### Which of the crystals that contain gallium has the Young's modulus we want

We search 10 crystals that contain gallium for a Young's modulus of 126.3 GPa, within 9.0 GPa, calculating one candidate at a time with MACE-MPA-0 in MACE 0.3.16. From earlier calculations we already have the formation energy of each candidate, and we put them in a table.

| candidate | formation energy (eV/atom) |
|---|---|
| Al2GaBN4 (Pmm2) | −0.94 |
| GaAl3As4 (P3m1) | −0.45 |
| AlGaInSb2As (Cm) | −0.20 |
| Ga7As3PN3 (R3m) | −0.16 |
| Ga5SbAs4 (Cm) | −0.30 |
| Gd2AlGaO6 (C2/m) | −2.95 |
| YSc4GaN6 (P2/m) | −1.54 |
| AlGaIn6Te7S (Cm) | −0.36 |
| Ga5Sb2AsN2 (C2) | −0.09 |
| GaAs (NiAs type) | −0.03 |

Among crystals that contain gallium, a higher formation energy mostly goes with a lower Young's modulus, judging by earlier results. That guides our choice here.

First up is GaAs. It comes out at 64.8 GPa.

The result is below the target, so we go for a lower formation energy. With GaAl3As4, at −0.45 eV/atom, we get 88.5 GPa.

Fitting a straight line to the last two results, we land at a formation energy of roughly −1.12 eV/atom. Among those left, Al2GaBN4 is closest with −0.94 eV/atom, and it gives 295.4 GPa.

So here is where the search ends. The results so far and the rule we follow put the formation energy we want between −0.94 eV/atom and −0.45 eV/atom, but none of the untried candidates falls in that window. The closest we get is GaAl3As4's, at 88.5 GPa.